We determine the share of Se replaced by S at which the lattice parameter b of Pb2TeSe (Cm) reaches 4.42 Å to within 0.01 Å, using r2SCAN calculations performed with VASP. In the present work, only the settings 0, 33.3, 66.7 and 100 % were accessible to calculation.

We begin at 0 %, which gives 4.50 Å. A result that is too high at the outermost setting leaves only one direction open. The subsequent run therefore used 66.7 %, for which the value was 4.45 Å. The last step went in the right direction but not far enough, so the next run is made further on, at 100 %. It gives 4.42 Å. The result agrees with the target of 4.42 Å within the tolerance, which concludes the search.

For reference, the complete sequence of runs is given in the following table.

| share replaced (%) | b (Å) |
|---|---|
| 0 | 4.50 |
| 66.7 | 4.45 |
| 100 | 4.42 |